For Mg2ZnCdO4 (P3m1), the aim is a mean nearest-neighbour distance of 1.999 Å, within 0.001 Å. The question is what biaxial strain in the (11-20) plane gets there, and PBEsol calculations in the unnamed code answer it. The search is confined to -2, -1, 0, +1 and +2 %, as these are the only settings at which runs can be made.

Starting at -1 %, the calculation gives 1.985 Å. The result so far is too low, and physics points the way: stretching a crystal usually moves its atoms apart. Moving accordingly to 0 % gives 1.992 Å. By a linear estimate from the last two runs, the target lies near +1.0 %. The run at +1 %, the nearest setting available, gives 1.998 Å. With that, the target of 1.999 Å is met within the tolerance after three runs.